This page records a search for the share of Ge replaced by Si at which the maximum gap near the Fermi level of In2Ge2O7 (C2/m) comes to 2.752 eV, with a tolerance of 0.009 eV. All runs use r2SCAN in the unnamed plane-wave code. The runs are restricted to 0, 10, 16.67 and 25 %. No other settings can be used.

Starting at 25 %, the result is 2.921 eV. The first setting tried sits at the edge of the range, and the result was too high. Only settings on one side are left to try. 10 % comes next and yields 2.828 eV. Right direction, not far enough: the next run goes on to 0 % and gives 2.747 eV. This meets the target of 2.752 eV within the tolerance, so no further runs are needed.